We want the biaxial strain in the (0001) plane at which Al2SbAs (R3m) has a volume per atom of 26.2 Å³, to within 0.1 Å³, and we find it with PET-OMat-S+D3(BJ) calculations in UPET. The possible settings are -1.6, -0.8, 0, +0.8 and +1.6 %. Runs at other values are not an option.

A first calculation at 0 % yields 25.9 Å³.

With the current value too low, we can use a simple physical fact. Stretching a crystal usually gives it more volume. Following this, the search moves to +0.8 % and obtains 26.2 Å³. This is close enough to the target of 26.2 Å³, and the search stops.